We look for a crystal with a minimum direct gap of 4.38 eV, allowing 0.10 eV, among 11 crystals that contain selenium. One candidate at a time is calculated with HSE06+D3 in VASP 6.6.1. The following table gives the known mean atomic mass of every candidate.

| candidate | structure | mean atomic mass (u) |
|---|---|---|
| Al2SeS | Cm | 41 |
| Bi6Te3Se4S2 | P-1 | 134 |
| H4SeCN2 | P2_12_12 | 15 |
| Sb2Se3 | Pnma | 96 |
| Ga2SeS | Cm | 63 |
| GaSe | R3m | 74 |
| SeC | Pnma | 45 |
| Zr3HfSe12 | Cm | 87 |
| H3SeC4 | P2_1/c | 16 |
| Bi6Te3Se4S2 | C2/m | 134 |
| InBiSe3 | R3m | 112 |

Within crystals that contain selenium, the minimum direct gap has mostly been smaller where the mean atomic mass is higher, according to earlier results. This rule, limited to crystals that contain selenium, steers the choice of candidates.

1. We begin with Bi6Te3Se4S2 (C2/m). Its minimum direct gap comes out as 1.55 eV.
2. Since the result lies below the target, we turn to a crystal with a lower mean atomic mass. This is Al2SeS, at 41 u, and it gives 3.21 eV.
3. That is too low, so the next candidate has a lower mean atomic mass: H4SeCN2, with 15 u. It gives 4.38 eV.

This crystal meets the target of 4.38 eV, and the search stops after three runs.